Among 12 crystals of four elements, we look for an elastic constant C33 of 336.3 GPa, within 8.0 GPa. Calculations with MACE-MPA-0 in MACE 0.3.16 test the candidates one after another.

We start from earlier calculations. They give the following mean nearest-neighbour distance for the candidates.

| candidate | structure | mean nearest-neighbour distance (Å) |
|---|---|---|
| YGa4InN6 | P3m1 | 2.00 |
| Zn3Cd2Se4S | R3m | 2.49 |
| LaSc2AlO6 | P-3m1 | 2.10 |
| ScBiTeO2 | I4mm | 2.41 |
| FeCuSn2O6 | R3 | 2.07 |
| FeNi2PO6 | R3 | 1.82 |
| Sr2TaAlO6 | P4/mmm | 2.11 |
| Y2PTe2O | P-3m1 | 2.66 |
| La3Al2FeO9 | P4/mmm | 2.07 |
| Zr2HfTiN4 | P4mm | 2.19 |
| Si6GeSnC6 | R3m | 1.95 |
| ZrHfGe2O8 | I-4 | 1.86 |

We can use a trend here. Earlier results for crystals of four elements show that the elastic constant C33 is mostly lower where the mean nearest-neighbour distance is larger. This points to the next candidate. The first candidate is ZrHfGe2O8. Its elastic constant C33 comes out at 297.2 GPa. Too low. We move to a smaller mean nearest-neighbour distance and pick FeNi2PO6 (1.82 Å). The result is 334.1 GPa. This is within the tolerance. It is the crystal we were looking for.